## Search over biaxial strain in the (010) plane for a target volume per atom of WMo3N2 (C2/m)

This section finds the biaxial strain in the (010) plane giving WMo3N2 (C2/m) a volume per atom of 11.433 Å³, within 0.030 Å³, using LDA calculations in VASP 6.6.1. Calculations are available only at -2, -1, 0, +1 and +2 %.

At +1 %, the first calculation yields 11.914 Å³.

The current value is too high. Since stretching a crystal usually gives it more volume, the next setting is -1 %, which gives 11.583 Å³.

The last two runs, joined by a straight line, give an estimate of -1.9 %. At -2 %, the nearest setting available, the result is 11.425 Å³.

This value meets the target within the tolerance, and the search is finished after three runs.